Strain along [001] under uniaxial stress and the volume per atom of Ir3Ge7 (Im-3m)

Calculations with PBEsol in VASP show at which strain along [001] under uniaxial stress the volume per atom of Ir3Ge7 (Im-3m) comes to 16.388 Å³, within 0.008 Å³. Only the settings -1, -0.5, 0, +0.5 and +1 % are available for runs.

We start at 0 %. The result is 16.344 Å³.

The current result is too low. Because stretching a crystal usually gives it more volume, the search turned to +0.5 %, which gave 16.387 Å³.

This meets the target of 16.388 Å³ within the tolerance. The search ends after two runs.